The pressure at which ZrSi2O6 (C222) reaches a chosen density

Using r2SCAN in the unnamed code, we calculate the density of ZrSi2O6 (C222) at several values of the pressure until it reaches 2.67 g/cm³, within 0.01 g/cm³. Calculations are available only at 0, 1.5, 3, 4.5 and 6 GPa, so the answer has to be chosen from among these settings.

Starting at 0 GPa, the result is 2.64 g/cm³.

We know that pressure raises the density. With the value so far too low, this tells us to continue with 1.5 GPa, and that run yields 2.67 g/cm³. Since this lies within the tolerance of the target value, we stop here, having made two runs in total.